Among 11 crystals of three elements, one with a formation energy of -1.6577 eV/atom (tolerance 0.0700 eV/atom) is sought. Each candidate is calculated separately, SevenNet-l3i5 in SevenNet 0.13.0.

Known mean nearest-neighbour distances of the candidates, from earlier calculations:

```json
[
  {"candidate": "In2TlP3 (P3m1)", "mean nearest-neighbour distance (Å)": 2.581},
  {"candidate": "NiCu2Pt (R3m)", "mean nearest-neighbour distance (Å)": 2.552},
  {"candidate": "InNiAu (P3m1)", "mean nearest-neighbour distance (Å)": 2.616},
  {"candidate": "Mg3CdS4 (P-6m2)", "mean nearest-neighbour distance (Å)": 2.507},
  {"candidate": "MgGeO2 (Cmc2_1)", "mean nearest-neighbour distance (Å)": 1.949},
  {"candidate": "InNiSb2 (P-4m2)", "mean nearest-neighbour distance (Å)": 2.576},
  {"candidate": "Fe2TeSe (P-6m2)", "mean nearest-neighbour distance (Å)": 2.480},
  {"candidate": "Al3NiPt (P3m1)", "mean nearest-neighbour distance (Å)": 2.503},
  {"candidate": "Ti3SiO8 (C2)", "mean nearest-neighbour distance (Å)": 1.741},
  {"candidate": "Na3NbS4 (P-43m)", "mean nearest-neighbour distance (Å)": 2.501},
  {"candidate": "GeSnS2 (R-3m)", "mean nearest-neighbour distance (Å)": 2.799}
]
```

The choice of candidates follows a trend seen earlier for crystals of three elements. Those with a larger mean nearest-neighbour distance mostly have a higher formation energy. First candidate: In2TlP3, formation energy -0.0760 eV/atom. Too high, so a crystal with a smaller mean nearest-neighbour distance is next: MgGeO2 (mean nearest-neighbour distance 1.949 Å). It gives -1.6908 eV/atom. This crystal matches the target within the tolerance, which ends the search after two runs.